**Which of the crystals that contain gallium has the wanted minimum direct gap**

Search over 10 crystals that contain gallium for a minimum direct gap of 1.8 eV, within 0.1 eV. Method: PBE+D3(BJ)+SOC. Program: GPAW. One candidate per run. Relaxation of the structures was done earlier, with PBE. Candidates and their known mean atomic mass:

| candidate | mean atomic mass (u) |
|---|---|
| GaAlN2 (R3m) | 31.2 |
| AlGa2P3 (P3m1) | 43.2 |
| Ga2AsP (R3m) | 61.3 |
| Ga2CS (R3m) | 45.9 |
| GaIn3P4 (P-43m) | 67.3 |
| GaAlN2 (P3m1) | 31.2 |
| Ga2AsP (P-4m2) | 61.3 |
| GaAlP2 (R3m) | 39.7 |
| GaP (wurtzite) | 50.3 |
| AlGa2SbP2 (I-4m2) | 58.4 |

For crystals that contain gallium, earlier results indicate that the minimum direct gap is mostly smaller where the mean atomic mass is higher. The search uses this to decide which candidate to try.

Run 1 is GaAlN2 (P3m1). Its minimum direct gap comes out as 2.8 eV. This is too high. The next candidate is Ga2CS, whose mean atomic mass is higher, at 45.9 u. It gives 1.2 eV. The last two results, joined by a straight line, point to a mean atomic mass of about 40.4 u. GaAlP2, at 39.7 u, is the closest left. It gives 1.8 eV. This crystal meets the target. Done.